**Search for a minimum direct gap target among crystals that contain oxygen**

Which of the 10 crystals that contain oxygen has a minimum direct gap of 2.89 eV, to within 0.10 eV? Calculations with PBE in GPAW 26.7.0 answer this, taking one candidate at a time. For each candidate, the formation energy is available from earlier calculations. The values are these:

```
candidate,structure,formation energy (eV/atom)
MgTi2ZnO6,R3,-2.626
BaSrSnPbO6,I-4,-1.924
CdCo4HgO8,F-43m,-0.904
BaCaTiSnO6,I-4,-2.598
ZrHfSn2O8,Cmm2,-2.504
Zr2HfSiO8,I-4,-3.222
Ti2SnPb3O9,P4/mmm,-1.942
SrHfO3,P4/mbm,-3.315
TaFeO4,P2_1/c,-2.115
Sr2TiSnO6,Pmm2,-2.639
```

In earlier results for crystals that contain oxygen, the minimum direct gap mostly falls as the formation energy rises: a higher formation energy goes with a smaller minimum direct gap. The candidates are chosen accordingly. Run 1: MgTi2ZnO6, 3.29 eV. The value is above the target, which calls for a higher formation energy. ZrHfSn2O8, at -2.504 eV/atom, gives 2.52 eV. Since the value lies below the target, BaCaTiSnO6 is chosen for its lower formation energy of -2.598 eV/atom. It yields 2.73 eV. The closest result, 2.73 eV, belongs to BaCaTiSnO6. According to the results and the rule that guided the search, the wanted crystal should have a formation energy of at least -2.626 eV/atom and at most -2.598 eV/atom. Since no untried candidate lies in this range, the search ends here, after three runs.